Aim: find which of 9 crystals of space group C2/m reaches a maximum zone-centre phonon frequency without LO shift of 338 cm⁻¹, give or take 20 cm⁻¹. Method SevenNet-l3i5+D3(BJ), program SevenNet, one crystal at a time.

I collect the volume per atom of each candidate from earlier calculations in the table below.

| candidate | volume per atom (Å³) |
|---|---|
| Al4GeO8 | 10.0 |
| As2Te3 | 27.5 |
| Cd3Bi2S2Cl8 | 26.2 |
| As2Se3 | 23.1 |
| Sb2Te2Se | 29.7 |
| Hf2SnS6 | 21.9 |
| Sn3Se2S4 | 23.9 |
| ScAlCu2O4 | 11.3 |
| As2S3 | 20.2 |

In earlier results for crystals of space group C2/m, volumes per atom and maximum zone-centre phonon frequencies without LO shift mostly move in opposite directions, a larger volume per atom with a lower maximum zone-centre phonon frequency without LO shift. That guides which candidate I try.

I start with Sn3Se2S4: 311 cm⁻¹. Too low. I switch to a smaller volume per atom, choosing Hf2SnS6 at 21.9 Å³: 331 cm⁻¹. It matches 338 cm⁻¹ within the tolerance, so this is the crystal I wanted.